The question addressed here is which of 13 crystals that contain magnesium reaches a band gap of 3.5 eV, with a tolerance of 0.1 eV. It is answered by calculating the band gap with r2SCAN in the unnamed plane-wave code, candidate by candidate. The structural parameters on which these values rest were obtained in an earlier relaxation with PBE. The following table lists the candidates together with their mean atomic mass, which is already known.

| candidate | mean atomic mass (u) |
|---|---|
| MgZn6O7 (C2/m) | 37.76 |
| MgMnRh4O8 (F-43m) | 44.21 |
| Mg3Zn2O5 (Immm) | 28.37 |
| CaMg2HgS4 (R3m) | 52.19 |
| Na4MgTe2BrCl (I4mm) | 54.09 |
| Sr2MgWO6 (Fm-3m) | 47.94 |
| Mg4SiGeO8 (I-4) | 23.28 |
| Mg3Cd2O5 (Immm) | 37.77 |
| Mg2ZnCdO4 (Amm2) | 36.30 |
| Mg4CdO5 (R-3m) | 28.96 |
| Ca2MgGe2Pb (P-4m2) | 76.15 |
| Mg3ZnSn2O8 (Pm) | 35.98 |
| K2MgMnF6 (C2/m) | 27.14 |

In earlier results for crystals that contain magnesium, those with a higher mean atomic mass have, for the most part, a smaller band gap. The selection of candidates takes this into account.

1. The initial calculation, for Ca2MgGe2Pb, returns 0.0 eV.
2. Too low. The search turns to Mg2ZnCdO4, whose mean atomic mass of 36.30 u is lower, and finds 1.9 eV.
3. This lies below the target. With its lower mean atomic mass of 23.28 u, Mg4SiGeO8 is calculated next and gives 4.2 eV.
4. The straight line defined by the last two results meets the target at a mean atomic mass of approximately 27.24 u. The next calculation is therefore for K2MgMnF6, whose mean atomic mass of 27.14 u is the closest available, and it gives 3.5 eV.

The deviation from the target is within the tolerance, which identifies this crystal as the one sought.